### Biaxial strain in the (001) plane required for a given volume per atom of CsFe2SiAs (I4mm)

Calculations with PBEsol in VASP 6.6.1 are used to find the biaxial strain in the (001) plane that brings the volume per atom of CsFe2SiAs (I4mm) to 21.055 Å³ within 0.010 Å³. Calculations are available only at the following settings: 0, +0.5, +1 and +1.5 %.

At 0 %, the initial run gives 20.789 Å³. The value so far is too low. Since stretching a crystal usually gives it more volume, the next run uses +0.5 %, which gives 20.883 Å³. A straight line through the last two runs reaches the target at about +1.41 %. The nearest available setting is +1.5 %, which gives 21.059 Å³. The result agrees with the target of 21.055 Å³ within the tolerance, so no further runs are needed.

The runs described above are listed below in the order in which they were made.

<table>
<tr><th>strain (%)</th><th>volume per atom (Å³)</th></tr>
<tr><td>0</td><td>20.789</td></tr>
<tr><td>0.5</td><td>20.883</td></tr>
<tr><td>1.5</td><td>21.059</td></tr>
</table>